The target is an elastic constant C44 of 100.47 GPa for BaSnO3 (cubic perovskite), within 1.00 GPa. The setting to vary is the pressure. Each run uses PBEsol in Quantum ESPRESSO 7.5. The search is limited to the settings 0, 5, 10 and 20 GPa.

First run: at 0 GPa, the value is 95.59 GPa. An extreme setting was tried first. The value there is too low. Only one direction is left open. Setting 10 GPa is run next. It yields 106.22 GPa. The linear estimate from the last two runs is about 4.6 GPa. We run the nearest setting, 5 GPa. The result is 101.16 GPa. That lies within the tolerance. The search took three runs.